We calculate the elastic constant C13 of 10 crystals of space group P-3m1 that contain indium one after the other with SevenNet-l3i5 in SevenNet 0.13.0, until a value lies within 4 GPa of 38 GPa. The table below lists the formation energy of every candidate, taken from earlier calculations.

\begin{tabular}{lr}
\hline
candidate & formation energy (eV/atom) \\
\hline
Ga2InBiO6 & -1.563 \\
ScGa2InS6 & -0.800 \\
Sc2GaInSe6 & -0.878 \\
La2ScIn9 & -0.443 \\
ScGa2InSe6 & -0.746 \\
AlGa2InO6 & -1.969 \\
AlInCu2Se4 & -0.353 \\
AlIn2Cu3O6 & -1.373 \\
GaInBi2O6 & -1.068 \\
ScGa2InO6 & -2.203 \\
\hline
\end{tabular}

Within crystals of space group P-3m1 that contain indium, earlier results link a higher formation energy to a lower elastic constant C13 in most cases. Candidates are chosen with this in mind.

First, AlGa2InO6 is calculated. Its elastic constant C13 is 117 GPa. That is too high, so a crystal with a higher formation energy comes next: ScGa2InS6, with a formation energy of −0.800 eV/atom. It gives 63 GPa. Above target, so the search moves to La2ScIn9, with a higher formation energy (−0.443 eV/atom), and obtains 37 GPa. This is the crystal the search was looking for.